The task is to find, among 16 crystals of space group Cm, one whose density is 3.45 g/cm³ to within 0.20 g/cm³. Each candidate is calculated separately with PET-OMat-S+D3(BJ) in UPET. The mean atomic mass of every candidate is already known and is listed below.

| candidate | mean atomic mass (u) |
|---|---|
| Ga6SeS5 | 54.8 |
| GaInTeSe | 97.8 |
| Cd3HgTe2SeS | 113.0 |
| Sn4SeS7 | 64.9 |
| W3TeS5 | 93.3 |
| ZnAlCuSe3 | 65.5 |
| Mo2TeSeS2 | 77.1 |
| GaAsTeSe2 | 86.0 |
| W2Se3S | 106.1 |
| Al3Se2S | 45.2 |
| Al2In2BAs5 | 66.9 |
| AlGa2In3Se4S2 | 74.2 |
| Al6SbAs3P2 | 47.5 |
| AlGa5As2P4 | 54.1 |
| Bi5SbTe9 | 154.3 |
| InAlN2 | 42.5 |

Earlier results for crystals of space group Cm show that those with a higher mean atomic mass mostly have a higher density. This guides the choice.

Our first choice is Al3Se2S, and its density is 3.18 g/cm³. This is too low, so the next candidate should have a higher mean atomic mass: Al6SbAs3P2, with 47.5 u. It gives 3.46 g/cm³. No further crystals need to be checked, since this one is within the tolerance of the target.